**Biaxial strain in the (0001) plane required for a target volume per atom in Ni3IrSi8 (R-3m)**

This search finds the biaxial strain in the (0001) plane for which Ni3IrSi8 (R-3m) reaches a volume per atom of 13.164 Å³, with a tolerance of 0.040 Å³. Runs use PET-MAD-S 1.6 in UPET 0.3.1. The available settings are limited to -2.4, -1.2, 0, +1.2 and +2.4 %. No other values can be run.

A first calculation at 0 % yields 13.540 Å³. The current value is too high, and stretching a crystal usually gives it more volume. The search therefore moves to −2.4 %. The result there is 13.176 Å³. The result lies within the tolerance, and no further runs are needed.